Matching a target mean nearest-neighbour distance within crystals that contain strontium

Which of these 9 crystals that contain strontium has a mean nearest-neighbour distance of 2.643 Å, within 0.040 Å? I calculate the mean nearest-neighbour distance one candidate at a time, with PBE in VASP. The table gives the known mean atomic mass of every candidate.

| candidate | structure | mean atomic mass (u) |
|---|---|---|
| SrGa2 | P6/mmm | 75.69 |
| SrZnPdSi2 | I-4m2 | 63.12 |
| Sr2NdIn | Heusler | 108.58 |
| Sr2RuPbO6 | I4/m | 57.95 |
| SrCaZrFeO6 | F-43m | 37.08 |
| Sr3As4P2I4 | P3m1 | 87.08 |
| RbKSr2Cl6 | Cmmm | 51.25 |
| SrEuTeSe | R3m | 111.54 |
| SrNi4PbO6 | Cmmm | 52.13 |

I rely on a trend seen in earlier results for crystals that contain strontium: a higher mean atomic mass usually means a larger mean nearest-neighbour distance.

1. Starting with Sr2RuPbO6: 2.131 Å.
2. Below target. The next choice is Sr3As4P2I4, with a higher mean atomic mass of 87.08 u, giving 2.668 Å.

That is the crystal sought. I needed two runs to find it.